At which biaxial strain in the (0001) plane does the in-plane stress of W4Se5S3 (P3m1) reach 2.492 GPa, within 0.500 GPa? Calculations with PET-MAD-S 1.6+D3(BJ) in UPET answer this. Runs are possible only at -2, -1, +1 and +2 %.

The first run, at −1 %, gives −2.720 GPa. So far the value is too low. It is known that more stretching needs more tensile stress. This points to +2 % as the next setting. The result is 4.934 GPa. A straight line through the last two runs reaches the target near +1.0 %. The nearest available setting is +1 %, which gives 2.527 GPa. The result is close enough to the target. No further runs are needed.